Which of 12 films that contain arsenic has an electron affinity of 3.50 eV, within 0.07 eV? We calculate the electron affinity one candidate at a time with PBE in Quantum ESPRESSO. Below, each candidate is listed with its band gap from earlier calculations.

| candidate | crystal structure | film | band gap (eV) |
|---|---|---|---|
| Y4CdAs4S(11-20) | R3m | 6.8 Å | 0.76 |
| SbAsTe2S(010) | C2/m | 8.1 Å | 0.96 |
| In3AsP2(11-20) | P3m1 | 6.4 Å | 0.66 |
| Al3Ga2Sb4As(11-20) | R3m | 8.7 Å | 0.78 |
| LiCdAs(110) | half-Heusler | 4.5 Å | 0.98 |
| Al5Ga5In5As9P6(010) | – | 10 Å, P at the surface | 0.83 |
| Al6Ga4Sb5As5(100) | – | 8 Å, Sb at the surface | 0.60 |
| GaIn2AsP2(100) | Imm2 | 4.2 Å | 1.80 |
| AlGa2AsP2(11-20) | P3m1 | 5.9 Å | 0.49 |
| CdHgAsI(11-20) | R3m | 9.2 Å | 1.16 |
| Al3AsP2(010) | Imm2 | 5.9 Å | 0.23 |
| Al5As2P3(100) | Imm2 | 5.9 Å | 0.33 |

Guiding the search is a trend seen earlier in films that contain arsenic, whose members with a larger band gap mostly show a smaller electron affinity.

Starting from In3AsP2(11-20), the calculated electron affinity is 4.44 eV.

Above target, so we choose a larger band gap. CdHgAsI(11-20) (1.16 eV) gives 4.14 eV.

Too high. Moving to a larger band gap, we try GaIn2AsP2(100) (1.80 eV) and get 3.54 eV.

With this result, the crystal that was looked for is found after three runs.